## Finding the pressure that gives CaC2 (I4/mmm) a target volume per atom

Runs with PBEsol in Quantum ESPRESSO 7.5 are used to find the pressure at which the volume per atom of CaC2 (I4/mmm) equals 13.5 Å³ within 0.1 Å³. Calculations are available only at the following settings: 0, 5, 10 and 15 GPa.

The first run, at 0 GPa, gives 15.4 Å³.

So far the result is too high. It is known that pressure lowers the volume per atom. The search therefore continues with 5 GPa and obtains 14.3 Å³.

The last two runs, joined by a straight line, point to about 8.6 GPa. The run at 10 GPa, the nearest setting, gives 13.5 Å³.

The result is close enough to the target of 13.5 Å³, and the search stops here.